**Which strain along [0001] under uniaxial stress gives the electronic permittivity we want for Ca2HN (P-3m1)**

This search looks for the strain along [0001] under uniaxial stress at which the electronic permittivity of Ca2HN (P-3m1) hits 5.50 to within 0.01, using PBE as implemented in Quantum ESPRESSO. Keep in mind that the geometries were taken from a PBEsol relaxation done beforehand. Only -3, -2, -1 and 0 % are available as settings for a run.

At −3 % the result is 5.61.

The first run sat at one end of the available range and came out too high, so only settings on one side remain. The next run uses −2 % and gives 5.56.

A linear estimate from the last two runs points to about −0.8 %. We run at the closest available setting, −1 %, and get 5.50.

This is within the tolerance, and the search is complete after three runs.